I tried to determine the share of N replaced by C at which ZrHfN2 (P-6m2) reaches a lattice parameter c of 5.5476 Å, allowing a deviation of 0.0020 Å. All runs were done with PET-MAD-S 1.6 in UPET. Runs were possible only at 0, 16.7, 66.7, 83.3 and 100 %, so I had to choose from these values.

I started at 0 % and got 5.5507 Å. Since I had started at one end of the range and the result was too high, I could only move in one direction. I chose 16.7 % next, and it gave 5.5466 Å. The result is within the tolerance, which ended the search after two runs.